## Selecting from crystals that contain zirconium by band gap

To find a band gap of 1.83 eV within 0.10 eV among 10 crystals that contain zirconium, candidates are calculated one at a time with LDA in the unnamed code.

The volume per atom of each candidate, known from earlier calculations, is listed below.

```
candidate   structure  volume per atom (Å³)
Sr2ZrTiO6      P4/mmm                 12.65
ZrSi5N8           I-4                 10.30
ZrHfO4         I4_1/a                 10.71
ZrPI             P3m1                 25.47
ZrHfSi2O8       I-4m2                 10.57
Zr2SnPbO6        Pmm2                 13.92
ZrHfO4           Cmmm                 12.31
CaZrF6          Fm-3m                 18.49
SrCaZrTiO6      P-42c                 12.01
ZrTiSe4         P-4m2                 21.42
```

Among crystals that contain zirconium, a larger volume per atom has mostly gone with a smaller band gap in earlier results. The choice is guided by this.

1. We start with ZrPI, whose band gap comes out as 1.28 eV.
2. Being too low, the result calls for a smaller volume per atom. ZrTiSe4, with 21.42 Å³, gives 0.00 eV.
3. Contrary to the rule of thumb, the result moved away from the target with ZrTiSe4. Factors other than the volume per atom play a role, and we go on. Being too low, the result calls for a smaller volume per atom. Zr2SnPbO6, with 13.92 Å³, gives 1.51 eV.
4. A straight line through the last two results puts the target at a volume per atom of about 12.33 Å³. Of those left, ZrHfO4 (Cmmm) (12.31 Å³) comes nearest and gives 3.67 eV.
5. The straight line through the last two results reaches the target near a volume per atom of 13.68 Å³. The nearest candidate left is Sr2ZrTiO6 (12.65 Å³), with 1.84 eV.

It is thus the crystal sought, identified after five runs.